The question here is which pressure brings the isotopically pure lattice thermal conductivity at 300 K of CaTe (rock salt) to 24.5 W/(m K) within 2.0 W/(m K). It is answered with PBEsol calculations in GPAW 26.7.0. The choice is limited to 0, 2, 4, 6 and 8 GPa, because runs were possible only at these settings.

We start at 0 GPa, which gives 10.5 W/(m K). With the first run at the limit of the range and its value too low, only the settings on the far side were left to try. 2 GPa came next and gave 16.1 W/(m K).

The value approached the target but did not reach it, so 6 GPa is tried next and gives 36.3 W/(m K). The last two runs give a linear estimate of about 3.7 GPa. The nearest setting to this is 4 GPa, where the result is 25.0 W/(m K). The difference from the target is within the tolerance, and the search was complete after four runs.